Which of 13 films with (11-20) faces has a surface energy of 1.639 J/m², within 0.070 J/m²? We calculate the surface energy of one candidate at a time with PBEsol in GPAW.

Earlier work has calculated the mean nearest-neighbour distance for all candidates. The table lists them.

| candidate | crystal structure | film | mean nearest-neighbour distance (Å) |
|---|---|---|---|
| BeGeAs2(11-20) | R3m | 3.8 Å | 2.252 |
| GeBiTe2(11-20) | R-3m | 4.1 Å | 2.785 |
| Tl3IBr2(11-20) | P-6m2 | 4.5 Å | 3.083 |
| InBP2(11-20) | R3m | 3.6 Å | 2.037 |
| GaInSbAs(11-20) | P3m1 | 6.5 Å | 2.541 |
| CaBe2As2(11-20) | P-3m1 | 5.8 Å | 2.364 |
| HgCdTe2(11-20) | P3m1 | 9.2 Å | 2.758 |
| Co2NiSi6(11-20) | P-3m1 | 5.7 Å | 2.288 |
| CdSe(11-20) | wurtzite | 4.3 Å | 2.555 |
| MoSiC2(11-20) | R3m | 4.6 Å | 1.873 |
| NaBiS2(11-20) | R-3m | 8.0 Å | 2.621 |
| Ga2BiAs(11-20) | R3m | 4.2 Å | 2.498 |
| In2SbP(11-20) | P3m1 | 4.4 Å | 2.558 |

The search draws on a trend in earlier results for films with (11-20) faces. Those with a larger mean nearest-neighbour distance mostly show a lower surface energy.

First up is HgCdTe2(11-20), yielding 0.194 J/m². To raise the value, we try InBP2(11-20), with a mean nearest-neighbour distance of 2.037 Å, which is smaller. It returns 0.261 J/m². The result falls short. The next candidate, MoSiC2(11-20), has a smaller mean nearest-neighbour distance of 1.873 Å and yields 2.061 J/m². Here the trail runs out. To reach 1.639 J/m², the crystal should have a mean nearest-neighbour distance between 1.873 Å and 2.037 Å, judging by the results so far and the rule that steers the search. None of the remaining candidates lies in that range. The nearest result comes from MoSiC2(11-20), which reaches 2.061 J/m².